Using PBE in VASP, the effective hole mass of 10 crystals that contain nitrogen is calculated one candidate at a time until one lies within 0.04 mₑ of 0.46 mₑ. The structures used here had been relaxed with LDA in a previous step. The table below lists the band gap of each candidate from earlier calculations.

```
candidate     structure  band gap (eV)
Si2GeN4              P1          3.971
Si3Ge3N8           Imm2          2.338
Al4InBN6           P3m1          1.425
ScInN2             Pmmn          1.810
Si9Ge3N16            P1          4.180
B2PN                 Cm          1.071
YInN2              R-3m          1.903
Si3N4              P31c          4.743
Sc2AlGa3N6         C2/m          2.124
Sc2AlGaIn2N6         C2          2.282
```

Since earlier results for crystals that contain nitrogen mostly pair a larger band gap with a larger effective hole mass, the candidates are chosen accordingly. For the first candidate, Si3N4, the effective hole mass comes out as 1.40 mₑ. The value is too high, so we turn to YInN2, whose band gap is smaller at 1.903 eV. Its result is 0.62 mₑ. From a straight line through the two latest results, the target corresponds to a band gap of roughly 1.320 eV. Among the remaining crystals, Al4InBN6 (1.425 eV) is closest. Its result is 0.79 mₑ. The result for Al4InBN6 moved away from the target, against the rule of thumb, so the band gap is not all that counts. The search continues. Being above the target, this calls for a smaller band gap. B2PN, at 1.071 eV, gives 0.47 mₑ. This crystal meets the target of 0.46 mₑ within the tolerance, and the search stops.